At which share of Br replaced by Se does the lattice parameter a of CsK3Br4 (Im-3m) come to 8.281 Å, within 0.002 Å? We find out with CHGNet 0.3.0 in the chgnet package. Only a fixed set of settings is available: 0, 6.25, 12.5 and 25 %.

At 25 % the calculation gives 8.254 Å.

With the first run placed at the extreme end of the range and its result too low, the search could only move in one direction. 6.25 % was therefore tried next, giving 8.281 Å.

The result is within the tolerance, so no further run is needed.